For ZnPbSeS (P3m1), the uniaxial stress depends on the strain along [1-100] under uniaxial stress. The aim is a uniaxial stress of -0.48 GPa, within 0.10 GPa. We calculate it with PBE+D3(BJ) in VASP 6.6.1. Calculations are available only at the following settings: -1.5, -0.75, +0.75 and +1.5 %.

We begin at +1.5 %. The result is 0.96 GPa. The current value is too high. We recall that more stretching needs more tensile stress. This points to +0.75 % as the next setting, and the calculation gives 0.48 GPa. On a linear estimate, the target lies at about -0.75 %. The nearest setting we can use is -0.75 %. There the value is -0.48 GPa. This is within the tolerance. No further run is needed.

The table below lists all runs described above, in the order in which they were made.

| strain (%) | uniaxial stress (GPa) |
|---|---|
| 1.5 | 0.96 |
| 0.75 | 0.48 |
| -0.75 | -0.48 |